### A crystal with the wanted band gap among crystals that contain silicon

Goal: find a crystal among 8 crystals that contain silicon with a band gap of 1.237 eV ± 0.030 eV. Each candidate gets its own TPSS run in VASP 6.6.1. The geometries used here were relaxed with HSE06 first. The mean atomic mass is already known for each candidate:

```
candidate    structure  mean atomic mass (u)
CdCu2SiTe4       I-42m                 97.25
MgSiSbAs    I2_12_12_1                 62.27
Si6GeC5           P31m                 25.10
MgSiAs2          I-42d                 50.56
ZnCdSi2As4         I-4                 66.71
SiO2          P4_12_12                 20.03
MgSiSbAs           P-4                 62.27
MgSiSb2          I-42d                 73.98
```

Earlier results for crystals that contain silicon show that those with a higher mean atomic mass mostly have a smaller band gap. That guides which candidate to try.

ZnCdSi2As4 goes first and comes out at 1.007 eV.

Too low. Going to a lower mean atomic mass, I picked MgSiSbAs (I2_12_12_1) (62.27 u), which gives 0.756 eV.

Against the rule of thumb, MgSiSbAs (I2_12_12_1) moved away from the target. Mean atomic mass is a guide, not the whole story. The next candidate, MgSiAs2, has a lower mean atomic mass, namely 50.56 u, since the last result was too low. Its value is 1.242 eV.

That matches the target of 1.237 eV, and the search is done after three runs.